**Finding the share of Cd replaced by Hg at which CdTe (zinc blende) reaches a target volume per atom**

The question is at which share of Cd replaced by Hg the volume per atom of CdTe (zinc blende) reaches 32.758 Å³, within 0.030 Å³. This can be answered with calculations using LDA in GPAW. The set of settings is fixed at 0, 25, 50, 75 and 100 %, and runs outside that set are not possible.

Starting at 0 %, the calculation gives 32.592 Å³. At an end of the range, the first value was too low. There is nothing further out to try, so the search steps inward to 50 %, where the value is 32.925 Å³. The linear estimate from the last two runs is about 25 %. The nearest setting I can use is 25 %, and it gives 32.738 Å³. That is within tolerance of the target, so the search stops here.

Here are all the runs described above, in the order they were made:

| share replaced (%) | volume per atom (Å³) |
|---|---|
| 0 | 32.592 |
| 50 | 32.925 |
| 25 | 32.738 |